**Candidate selection for a required maximum gap near the Fermi level among indium-doped crystals**

We require a crystal, from 12 indium-doped crystals, whose maximum gap near the Fermi level is 1.132 eV (tolerance 0.100 eV). Each candidate is calculated in turn with the unnamed plane-wave code at the PBEsol level.

Previous calculations provide the change in volume per atom for each candidate, as follows.

```
candidate   crystal structure                                                                 defect  change in volume (%)
Bi2SeO2                I4/mmm                                             In-doped, cell of 25 atoms                 −1.15
Zn3CdSe2S2                 Cm  In-doped, +2.4% biaxial strain in the (11-20) plane, cell of 32 atoms                  1.48
Cs2TeCl6                Fm-3m                                             In-doped, cell of 36 atoms                 −1.45
ZnCdSn2O6                  R3                                             In-doped, cell of 40 atoms                  0.20
SrTiO3       cubic perovskite                                             In-doped, cell of 40 atoms                 −0.09
TiZnO3                    R3c                                             In-doped, cell of 40 atoms                  1.36
Cd2TeS                   P3m1     In-doped, +3% biaxial strain in the (0001) plane, cell of 36 atoms                  0.19
NaTi2BiO6                  R3                                             In-doped, cell of 40 atoms                  2.62
ZnSiO3                    R-3                                             In-doped, cell of 40 atoms                  3.66
SnPb4Se5                 R-3m                                             In-doped, cell of 30 atoms                 −0.94
ZnCd3SeS3                Ima2                                             In-doped, cell of 32 atoms                  2.62
LaAlO3                   R-3c                                             In-doped, cell of 40 atoms                  3.83
```

Past results for indium-doped crystals suggest that a larger change in volume per atom mostly means a larger maximum gap near the Fermi level, and this is used to guide the search.

In-doped SrTiO3 was calculated first and gives 0.669 eV.

Next comes In-doped ZnCdSn2O6, chosen for its larger change in volume per atom of 0.20 % because the last result was too low, and it yields 1.147 eV.

The result lies within tolerance of the target of 1.132 eV, so the search closes with this crystal.